**Adjustment of pressure to obtain a given density in WO3 (Pbcn)**

Calculations with MACE-MPA-0 in MACE are used to identify the pressure that brings the density of WO3 (Pbcn) to 7.142 g/cm³, within 0.060 g/cm³. Only the settings 0, 4, 8 and 12 GPa are accessible to calculation.

A first calculation is carried out at 0 GPa and returns 6.681 g/cm³. It is known that pressure raises the density. As the value at this stage is too low, the search proceeds to 4 GPa, which gives 7.180 g/cm³.

This value lies within the tolerance, and the search concludes. An interpolation between the runs indicates that exactly 7.142 g/cm³ corresponds to about 3.70 GPa.